At which pressure does the lattice parameter c of Bi2Te2S (R3m) reach 28.19 Å, within 0.04 Å? Calculations with SevenNet-l3i5+D3(BJ) in SevenNet 0.13.0 answer this. Calculations are available only at the following settings: 0, 1.5, 3 and 4.5 GPa.

Starting at 0 GPa, the run gives 28.59 Å. The value so far is too high. Since pressure usually shortens the lattice parameters, the next run moves to 1.5 GPa, which gives 28.19 Å. That falls within the tolerance, which ends the search. It took two runs in total.